# The band gap of crystals that contain oxygen and the choice of a candidate

Here the task is to find, among 9 crystals that contain oxygen, a crystal with a band gap of 7.93 eV, within 0.20 eV. The band gap is calculated in GPAW with HSE06@PBE, candidate by candidate. All structures used here had first been relaxed with PBE+D3(BJ).

Below, each candidate is listed with its mean atomic mass, which is already known.

```
candidate            mean atomic mass (u)
AlHO2 (Pnnm)                         15.0
MgGeO3 (P4mm)                        29.0
Sb4S3O3 (C2)                         63.1
Si3Bi2O9 (P6_3/m)                    46.2
Cs2Na2Br2O (I4/mmm)                  69.7
MgSn5O6 (Pmm2)                       59.5
MgZnSn2O4 (I4mm)                     48.9
AlOF (Pmmn)                          20.7
ZrPbI2O2 (P4mm)                      97.4
```

Since earlier results for crystals that contain oxygen mostly pair a higher mean atomic mass with a smaller band gap, the candidates are chosen accordingly.

The calculation for the first candidate, ZrPbI2O2, yields 2.06 eV. This is too low, so a crystal with a lower mean atomic mass comes next: Si3Bi2O9, with a mean atomic mass of 46.2 u. It gives 4.83 eV. Too low a result calls for a lower mean atomic mass. The choice falls on AlHO2, whose mean atomic mass is 15.0 u, and it gives 7.92 eV. This crystal meets the target, and the search ends after three runs.